## Adjusting the pressure to bring CdF2 (fluorite) to a target Grüneisen parameter

Search for the pressure that brings the Grüneisen parameter of CdF2 (fluorite) to 1.98, within 0.02, using PBEsol calculations in Quantum ESPRESSO. Only 0, 2.5, 5 and 10 GPa can be run, and nothing else is available.

Run 1, at 0 GPa, gives 2.11. An end setting was used first and its value is too high. Only one side is left to search, and 2.5 GPa comes next, with 1.97. That meets the target of 1.98 within tolerance. No further runs needed. For exactly 1.98, interpolation between the runs gives a setting of about 2.32 GPa.